### Identification of a crystal with a target density of states near the Fermi level among crystals that contain niobium

A crystal with a density of states near the Fermi level of 1.1 states/eV per atom, within 0.1 states/eV per atom, was searched for among 11 crystals that contain niobium. To this end, the density of states near the Fermi level was computed with GPAW 26.7.0, using PBEsol, for one candidate at a time.

Below, the volume per atom known from earlier calculations is tabulated for each of the candidates.

| candidate | volume per atom (Å³) |
|---|---|
| TiNbCu4 (Amm2) | 13.29 |
| ZrNbNi2Si4 (Pmmm) | 13.91 |
| TaNb3Mo2 (P-3m1) | 16.65 |
| Nb3Al2W3 (R32) | 16.02 |
| Nb2N (P-31m) | 13.12 |
| Nb5Se2S2 (C2/m) | 17.44 |
| TaNb3N4 (P-6m2) | 10.40 |
| ZrNb2RuSi4 (Pm) | 15.13 |
| NbInNi2 (P4/mmm) | 14.75 |
| Sc2TaNbAg4 (Pmm2) | 17.67 |
| Hf2NbO6 (P-3m1) | 10.50 |

The choice of the next candidate was based on earlier results for crystals that contain niobium, according to which a larger volume per atom is mostly accompanied by a higher density of states near the Fermi level. The first candidate was Nb5Se2S2, for which a density of states near the Fermi level of 0.5 states/eV per atom was obtained. The result lay below the target. Accordingly, a candidate with a larger volume per atom was selected, namely Sc2TaNbAg4 (17.67 Å³), which gave 1.1 states/eV per atom. This crystal is therefore the one that was sought, and the search was ended.